This section finds the strain along [010] under uniaxial stress that gives TiO2 (C2/m) a minimum direct gap of 2.982 eV, within 0.005 eV. All runs used PBEsol as implemented in SIESTA. We took the structures from earlier relaxations with r2SCAN. Only -3, -2, -1 and 0 % are available as settings for the runs.

A first calculation at 0 % yields 2.925 eV.

Since the first run used an extreme setting and came out too low, the search could only continue in one direction. −2 % was next and gave 2.985 eV. The search stops here, since the result matches 2.982 eV within the tolerance.